We searched among 13 crystals of space group Immm for one with a maximum zone-centre phonon frequency without LO shift of 692 cm⁻¹, within 20 cm⁻¹, calculating the maximum zone-centre phonon frequency without LO shift with PET-OMat-S in UPET 0.3.1 for one candidate at a time.

Earlier calculations provide the volume per atom for each candidate, and these values are collected in the following table.

\begin{tabular}{lr}
\hline
candidate & volume per atom (Å³) \\
\hline
Hf4NbN5 & 11.530 \\
Zr2VCN2 & 11.390 \\
Y3Ga8 & 20.405 \\
Ni2W3 & 14.114 \\
Al6Co2Pt & 15.912 \\
W2MoSi6 & 13.646 \\
Sc2Al2InN5 & 10.752 \\
AlCo2Rh & 12.404 \\
Ti2VCN2 & 9.495 \\
Ta3Nb2C5 & 11.311 \\
HfTi2N3 & 10.404 \\
Zr4NbN5 & 11.898 \\
Ti4NbN5 & 9.917 \\
\hline
\end{tabular}

Among crystals of space group Immm, earlier results indicate that a larger volume per atom is mostly accompanied by a lower maximum zone-centre phonon frequency without LO shift. This relation was used to select the next candidate.

The initial calculation, for Al6Co2Pt, gives 333 cm⁻¹. As the value lies below the target, the search continued with Ti2VCN2, which has a smaller volume per atom of 9.495 Å³ and gives 680 cm⁻¹. The crystal thus meets the target of 692 cm⁻¹ within the tolerance and is the one the search was aimed at.